Find the strain along [0001] under uniaxial stress that brings the volume per atom of CrB2 (P6/mmm) to 7.65 Å³ within 0.01 Å³. Calculations use rVV10 in VASP 6.6.1. Calculations can only be run at the following settings: -1, -0.5, 0, +0.5 and +1 %.

A first calculation at 0 % yields 7.70 Å³. So far the result is too high, and stretching a crystal usually gives it more volume. This points to -1 %, where we obtain 7.65 Å³. This falls within the tolerance, which ends the search.